Calculations with LDA in CP2K 2026.2 are used to find the strain along [100] under uniaxial stress at which the minimum direct gap of V2Zn2O7 (C2/m) equals 1.89 eV to within 0.02 eV. No settings other than -3.6, -2.4, -1.2 and 0 % can be run.

Run 1 at −3.6 %: 1.74 eV. With −1.2 %, the next run gives 1.96 eV. This follows from the first run, which used the outermost setting and returned a value that was too low, so only one side of the range was left to search. Fitting a straight line to the last two results puts the target near −2.0 %. A run at −2.4 %, the nearest available setting, yields 1.85 eV. The target of 1.89 eV lies between the results for −2.4 % and −1.2 %, which are neighbouring settings, but neither result falls within tolerance. The closest is −2.4 %, at 1.85 eV. Linear interpolation between the two reaches the target at about −2.0 %. The search ends without a matching setting.